At what biaxial strain in its plane does SiGeSn2Se8 (single layer) reach an ionisation energy of 6.06 eV, to within 0.02 eV? Calculations with LDA in CP2K answer this. Any answer must be taken from the settings that can actually be run, which are 0, +1.2, +2.4 and +4.8 %.

The search begins with a run at +1.2 %, giving 5.93 eV. That is too low, and a single run does not show which way to go, so a second run is made at 0 %. It gives 5.81 eV. Drawing a straight line through the last two results puts the target at roughly +2.5 %. We therefore run at +2.4 %, the closest setting available, and get 6.05 eV. That is within the tolerance, and the search is complete.